### Solution: a crystal among crystals of the Cu3Au type with a set shear modulus

Among 12 crystals of the Cu3Au type, we look for one with a shear modulus within 4.00 GPa of 23.22 GPa. Calculations with PBEsol in GPAW are run for one candidate at a time.

Earlier calculations give the mean nearest-neighbour distance of each candidate, as listed in the table below.

| candidate | mean nearest-neighbour distance (Å) |
|---|---|
| FeNi3 | 2.4712 |
| YTl3 | 3.2953 |
| CaTl3 | 3.3596 |
| Ni3Cu | 2.4683 |
| TaCo3 | 2.5434 |
| AuPt3 | 2.8031 |
| CeSn3 | 3.2768 |
| YPd3 | 2.8708 |
| MnNi3 | 2.4811 |
| PdMo3 | 2.7679 |
| LiGa3 | 2.8389 |
| HfAl3 | 2.8719 |

Earlier results for crystals of the Cu3Au type show that those with a larger mean nearest-neighbour distance mostly have a lower shear modulus. This guides the choice. The first candidate is Ni3Cu, with a shear modulus of 92.02 GPa. This is too high, so the next candidate should have a larger mean nearest-neighbour distance: HfAl3, with 2.8719 Å. It gives 68.48 GPa. The result is above the target. We therefore turn to a crystal with a larger mean nearest-neighbour distance, namely CeSn3 (3.2768 Å), and obtain 39.41 GPa. The value exceeds the target, which points to a crystal with a larger mean nearest-neighbour distance. CaTl3 has 3.3596 Å, and its calculation gives 16.26 GPa. A linear estimate based on the last two results points to a mean nearest-neighbour distance of about 3.3347 Å. We take YTl3, whose mean nearest-neighbour distance of 3.2953 Å is closest among those left, and get 20.83 GPa. No further crystals need to be checked, since this one is within the tolerance of the target.